Calculations with PBE+D3(BJ) in VASP are used to find the pressure at which the density of AgS2N (Imm2) comes to 4.392 g/cm³, within 0.040 g/cm³. The available runs cover 0, 2, 4 and 8 GPa and nothing in between.

Starting from 2 GPa, the calculation gives 4.696 g/cm³.

So far the result is too high, and pressure raises the density. That points the search toward 0 GPa, where the value becomes 4.408 g/cm³.

With the target reached within the tolerance, no further runs are needed. In total the search took two runs.